The question here is at which strain along a shortest lattice vector under uniaxial stress the band gap of WMoS4 (single layer) reaches 1.68 eV, within 0.01 eV. Calculations with PBE in PySCF are used to answer it. The available settings are limited to -1.5, -0.75, 0, +0.75 and +1.5 %, and no runs are possible between or beyond them.

At +0.75 %, the first calculation gives 1.61 eV. The result is too low. To see which way to move, a second run is made at 0 %, giving 1.68 eV. With this result inside the tolerance, the search for 1.68 eV is complete after two runs.